The mean nearest-neighbour distance of HfMo5CN5 (P3m1) should come to 2.1344 Å, within 0.0020 Å. I searched for the biaxial strain in the (11-20) plane that does this, using r2SCAN in the unnamed code. We can only run it at -4.5, -3, -1.5 and 0 %.

First I tried 0 %. The result was 2.1838 Å. The value is too high. From physics, stretching a crystal usually moves its atoms apart. So the next run uses −1.5 %. The result is 2.1656 Å. A linear estimate from the last two runs puts the target near −4.1 %. I used −4.5 %, the closest setting available. The result was 2.1351 Å. This lies within the tolerance of the target. The search took three runs.

Here are all the runs, in the order I made them.

| strain (%) | mean nearest-neighbour distance (Å) |
|---|---|
| 0 | 2.1838 |
| −1.5 | 2.1656 |
| −4.5 | 2.1351 |